## Dependence of the lattice parameter a of AlCuF4 (P-43m) on the pressure

The question here is which pressure gives AlCuF4 (P-43m) a lattice parameter a of 4.180 Å, within 0.005 Å. It is answered by a series of LDA calculations in CP2K 2026.2. Calculations are available only at the settings 0, 2, 4 and 6 GPa.

The first run, at 0 GPa, gives 4.248 Å. It is established that pressure usually shortens the lattice parameters. Since the value so far is too high, the search moved to 4 GPa, where the calculation gave 4.183 Å. This is close enough to the target of 4.180 Å, and the search stops.